For 14 crystals that contain silicon, the minimum direct gap is calculated successively with WC in FLEUR MaX-R8.1 until one is found with a value of 1.768 eV, within 0.080 eV. The crystal structures used in these calculations had previously been relaxed with PBE. Each candidate's mean atomic mass has been determined previously and is shown below.

\begin{tabular}{lr}
\hline
candidate & mean atomic mass (u) \\
\hline
SiGe (wurtzite) & 50 \\
ZnSiN2 (P3m1) & 30 \\
SnSiO4 (Cmmm) & 35 \\
ZnSiN2 (R-3m) & 30 \\
Si5Ge (P3m1) & 36 \\
Si5SnC6 (P3m1) & 28 \\
ZrSiO4 (P-4m2) & 31 \\
Si3SnO8 (P2/m) & 28 \\
SiC (R-3m) & 20 \\
CaGaSiH (P3m1) & 35 \\
SiO2 (P3\_121) & 20 \\
SiO2 (fluorite) & 20 \\
MgSiN2 (P3m1) & 20 \\
Si4SnC5 (P3m1) & 29 \\
\hline
\end{tabular}

Prior results for crystals that contain silicon suggest that the minimum direct gap is mostly smaller where the mean atomic mass is higher, and the search makes use of this relation. The initial candidate, SiGe, gives a value of 0.311 eV. Since the value falls short of the target, the search turns to a crystal with a lower mean atomic mass, namely Si5Ge (36 u). The result is 1.285 eV. A linear estimate based on the last two calculations gives a mean atomic mass of approximately 29 u. The search continues with Si4SnC5, whose mean atomic mass of 29 u is the nearest available, and obtains 2.155 eV. A linear estimate from the last two results puts the target near a mean atomic mass of 32 u. Of the candidates still available, ZrSiO4, at 31 u, is closest, and its calculation yields 2.365 eV. The calculation for ZrSiO4 departs from the target rather than approaching it. This indicates that other factors besides the mean atomic mass play a part. The search goes on. Since the value exceeds the target, the search turns to a crystal with a higher mean atomic mass, namely SnSiO4 (35 u). The result is 1.734 eV. The result matches the target of 1.768 eV, so this crystal is the one sought, found after five runs.